**Tuning the band gap of Cs2CdSnI6 (P4/m) by biaxial strain in the (100) plane**

This search concerned the biaxial strain in the (100) plane needed for Cs2CdSnI6 (P4/m) to reach a band gap of 0.66 eV, within 0.01 eV. The band gap was calculated with PBE, using GPAW 26.7.0. Runs were possible at -0.75, 0, +0.75 and +1.5 % and at no intermediate or further settings.

The first value obtained, at 0 %, was 0.72 eV.

The value lay above the target, but one run did not indicate the direction of change. A second run at -0.75 % gave 0.66 eV. With 0.66 eV at -0.75 %, the target was met, after two runs.